Locating a required formation energy among crystals of space group P3m1 that contain sulfur

Aim: to find which of 10 crystals of space group P3m1 that contain sulfur has a formation energy of -0.5603 eV/atom, within 0.0300 eV/atom. The formation energy is calculated with LDA in CP2K, one candidate at a time. Known mean atomic mass of the candidates:

| candidate | mean atomic mass (u) |
|---|---|
| Al4In4Te2Se3S3 | 72.22 |
| Al4TeSeS2 | 47.33 |
| Zn2Hg2TeS3 | 94.47 |
| Al2SeS | 41.25 |
| In8Te3Se3S2 | 100.15 |
| SnPbCS | 92.50 |
| GaTlSeS | 96.28 |
| Ga8Te3Se3S2 | 77.60 |
| Mo4SeS | 82.47 |
| Mo4Te3Se3S2 | 88.97 |

The choice is guided by earlier results for crystals of space group P3m1 that contain sulfur: in most of them, a higher mean atomic mass is accompanied by a higher formation energy.

The first candidate is Ga8Te3Se3S2, and its formation energy comes out at -0.4800 eV/atom.

Above target. Next: Al4In4Te2Se3S3, lower mean atomic mass (72.22 u). Result: -0.5623 eV/atom.

This is the crystal that was sought, and the search ends.